## Finding the thickness of a film with (10-10) faces that gives Ti2AlC (P6_3/mmc) a wanted work function

The task: find the thickness of a film with (10-10) faces at which Ti2AlC (P6_3/mmc) has a work function of 3.43 eV, to within 0.04 eV. Each run is a PBEsol calculation in SIESTA. The crystal structures were relaxed beforehand with another method, PBE. Only the settings 5.3, 8, 10.6 and 13.3 Å are available for runs.

The first run, at 10.6 Å, gives 3.26 eV.

The value is too low. With only one run we cannot yet tell which direction raises it, so a second run follows at 13.3 Å: 3.20 eV.

Wrong direction. Going to the other side, at 5.3 Å, gives 3.92 eV.

The runs at 5.3 Å and 10.6 Å lie on either side of the target, so we go to 8 Å between them and get 3.41 eV.

The search is done: 8 Å gives 3.41 eV, close enough to 3.43 eV. It took four runs.